# Which crystal to pick among crystals that contain oxygen for a target transverse speed of sound

Which of 11 crystals that contain oxygen has a transverse speed of sound of 4.394 km/s, within 0.100 km/s? The transverse speed of sound was calculated with PBE+D3(BJ) in the unnamed code, one candidate at a time.

For reference, here is the volume per atom of every candidate, taken from previous calculations.

| candidate | structure | volume per atom (Å³) |
|---|---|---|
| ZnCdSn2O6 | R3 | 12.385 |
| YBiS2O | P4/nmm | 21.070 |
| ZnO | zinc blende | 12.040 |
| Ba2ScNbO6 | Fm-3m | 13.951 |
| CdBiBrO2 | P2_1/m | 20.220 |
| Ba2NbAlO6 | Fm-3m | 12.679 |
| Mg2SiSnO6 | R3 | 10.059 |
| MgSnO2 | Pm | 16.961 |
| ZnSnO2 | Pm | 16.513 |
| Cd2Bi2BrClO4 | Pm | 19.700 |
| Ba2LaNbO6 | C2/m | 16.102 |

Among crystals that contain oxygen, a larger volume per atom has mostly gone with a lower transverse speed of sound in earlier results, and the search uses this.

A first calculation for Ba2ScNbO6 yields a transverse speed of sound of 3.973 km/s. The value falls short, which points to a crystal with a smaller volume per atom. Next is ZnCdSn2O6 (12.385 Å³), giving 2.493 km/s. Contrary to the rule of thumb, ZnCdSn2O6 took the value further from the target. The volume per atom is evidently not the only factor, so the search carries on. Since the value is too low, the next candidate should have a smaller volume per atom. That is Mg2SiSnO6, at 10.059 Å³, and it yields 4.460 km/s. So this is the crystal we were after, and no further candidates need checking.